In this section, 10 crystals of space group I-4 that contain nitrogen were searched for one with a band gap of 2.0 eV to within 0.1 eV. The runs were made one after another with GLLB-SC in GPAW 26.7.0. The atomic positions and cells had been relaxed with PBEsol before the present calculations were made. The mean atomic mass of each candidate was already known and is listed in the following table.

| candidate | mean atomic mass (u) |
|---|---|
| HfSi4GeN8 | 34.0 |
| ZrSi5N8 | 24.6 |
| Mg2SiSnN4 | 31.4 |
| AlGaIn2N4 | 47.8 |
| HfSi5N8 | 30.8 |
| HfGe5N8 | 46.7 |
| Si5CN8 | 18.9 |
| SiGe5N8 | 35.9 |
| Ge5SnN8 | 42.4 |
| MgGa2GeN4 | 36.6 |

For crystals of space group I-4 that contain nitrogen, earlier work had found that the band gap tended to be smaller when the mean atomic mass was higher. This served as a guide in choosing candidates.

For Si5CN8, the first candidate, the band gap was 4.3 eV. Too high a value led to MgGa2GeN4, whose mean atomic mass of 36.6 u was higher. The calculation gave 3.5 eV. The result exceeded the target, and a candidate with a higher mean atomic mass was chosen, HfGe5N8 at 46.7 u. This gave 2.7 eV. As the value was above the target, AlGaIn2N4 was calculated next, having a higher mean atomic mass, 47.8 u. It gave 2.0 eV. This crystal was therefore the one sought, and the search ended after four runs.